For Ga2AsN (P3m1), the biaxial strain in the (0001) plane is sought at which the density equals 5.85 g/cm³, within 0.02 g/cm³. Calculations with MACE-MPA-0+D3(BJ), carried out in MACE, provide the answer. The available settings are restricted to -2.4, -1.2, 0, +1.2 and +2.4 %, and no intermediate values can be computed.

At 0 %, the starting point, the result is 5.68 g/cm³.

The value obtained so far is too low. Since stretching a crystal usually lowers its density, the next run is made at −2.4 %, which gives 5.85 g/cm³. This result agrees with the target of 5.85 g/cm³ within the tolerance, and the search ends after two runs.